## Target band gap of ScIn3O6 (R3) reached through the biaxial strain in the (0001) plane

At which biaxial strain in the (0001) plane does the band gap of ScIn3O6 (R3) come to 2.12 eV, within 0.01 eV? This is determined with PBE in GPAW. Calculations are available for -0.8, 0, +0.8 and +1.6 % only.

The first calculation, at 0 %, results in 2.06 eV. The value falls short of the target, but the direction of change cannot be told from a single run. A further run at +0.8 % gives 1.99 eV. Linear estimation from the last two results gives about −0.69 %. At −0.8 %, the nearest setting available, 2.12 eV is obtained. This is within the tolerance, and the search is ended.